Among 9 crystals that contain aluminium, I wanted one with an electronic permittivity of 8.184, to within 0.200. The electronic permittivity was calculated with r2SCAN+D3(BJ) in the unnamed plane-wave code for one candidate at a time. I collected the minimum direct gap of the candidates from earlier calculations in this table:

| candidate | structure | minimum direct gap (eV) |
|---|---|---|
| AlP | wurtzite | 2.96 |
| AlAgO2 | P6_3/mmc | 3.05 |
| AlCuS2 | I-42d | 2.27 |
| AlAs | wurtzite | 2.35 |
| ScAlO3 | R3c | 5.41 |
| YScAlN3 | P3m1 | 1.90 |
| YAl3O6 | R3 | 5.94 |
| AlSb | wurtzite | 1.44 |
| AlN | wurtzite | 4.96 |

For crystals that contain aluminium, earlier results point to a pattern: a larger minimum direct gap usually comes with a lower electronic permittivity. That is what I went by here. I started with YAl3O6, which gives 3.481. Below the target, so I went to a smaller minimum direct gap. AlCuS2 (2.27 eV) gives 6.018. That is too low, so next is a crystal with a smaller minimum direct gap: AlSb, with 1.44 eV. It gives 9.974. Drawing a straight line through the last two results points to a minimum direct gap near 1.82 eV. I ran YScAlN3, with 1.90 eV, and got 8.084. This is the crystal I was looking for, so the search ends here.